### Selection of a crystal with a target Young's modulus from crystals that contain niobium

Among 10 crystals that contain niobium, a crystal is sought whose Young's modulus equals 143.2 GPa to within 10.0 GPa. Candidates are calculated one after the other with PET-OMat-S in UPET 0.3.1. Values of the mean nearest-neighbour distance, known from earlier calculations, are tabulated below for all candidates.

```
candidate   structure  mean nearest-neighbour distance (Å)
NbAl5          P6_322                                2.817
Nb3Mn3Al2         R3m                                2.600
TiNbSiGe           Cm                                2.611
TiNbCrN3        P-3m1                                2.106
TaNbC2           Pmm2                                2.273
Nb3CrC2N2          Cm                                2.146
NbAsI              Cm                                2.628
TiTa2NbCo8       P3m1                                2.483
TaNbRh6        P4/mmm                                2.752
Nb4CrC2N3       P-6m2                                2.196
```

Earlier results for crystals that contain niobium show that those with a larger mean nearest-neighbour distance mostly have a lower Young's modulus. This guides the choice of candidates.

The first crystal calculated is TiTa2NbCo8, with the result 243.7 GPa. Since the value is too high, a candidate with a larger mean nearest-neighbour distance follows, namely NbAsI with 2.628 Å. The calculation gives 40.7 GPa. A straight line through the last two results puts the target at a mean nearest-neighbour distance of about 2.555 Å. Of the remaining candidates, Nb3Mn3Al2 comes nearest (2.600 Å), and it gives 149.8 GPa. This crystal is the one looked for, and no further candidates need to be examined.